Among 14 crystals of space group P3m1, one with a band gap of 3.0 eV ± 0.2 eV is sought. Each candidate is calculated in turn, using PBE0 in the unnamed code. The crystal structures were relaxed beforehand with PBEsol. For each candidate the mean atomic mass is known in advance:

<table>
<tr><th>candidate</th><th>mean atomic mass (u)</th></tr>
<tr><td>Ga2InAs3</td><td>79.84</td></tr>
<tr><td>MgZnO2</td><td>30.42</td></tr>
<tr><td>YScInN3</td><td>48.45</td></tr>
<tr><td>Ga3As2P</td><td>65.00</td></tr>
<tr><td>ScInN2</td><td>46.95</td></tr>
<tr><td>AlGaIn4P6</td><td>61.82</td></tr>
<tr><td>GaInAs2</td><td>83.60</td></tr>
<tr><td>Cd6TeSe5</td><td>99.74</td></tr>
<tr><td>TiSiSn2O8</td><td>36.78</td></tr>
<tr><td>AlGaIn4N6</td><td>53.34</td></tr>
<tr><td>Al6Sb3As2P</td><td>59.00</td></tr>
<tr><td>Al3SbAs2</td><td>58.76</td></tr>
<tr><td>HfSiSn2O8</td><td>47.67</td></tr>
<tr><td>Si3SnC4</td><td>31.38</td></tr>
</table>

Among crystals of space group P3m1, a higher mean atomic mass mostly goes with a smaller band gap, according to earlier results. The search uses this. Candidate 1, Cd6TeSe5: band gap 1.6 eV. The value is too low. Ga2InAs3, with a lower mean atomic mass of 79.84 u, comes next and gives 1.3 eV. The value for Ga2InAs3 departs from the target, against expectation from mean atomic mass. Other factors matter. The search continues. As the value falls short of the target, the next candidate is chosen with a lower mean atomic mass. This is Al3SbAs2 (58.76 u), which yields 2.0 eV. That is too low. Next comes a crystal with a lower mean atomic mass: ScInN2, at 46.95 u. It gives 3.0 eV. With a target of 3.0 eV, this crystal meets the criterion, and no further crystals are needed.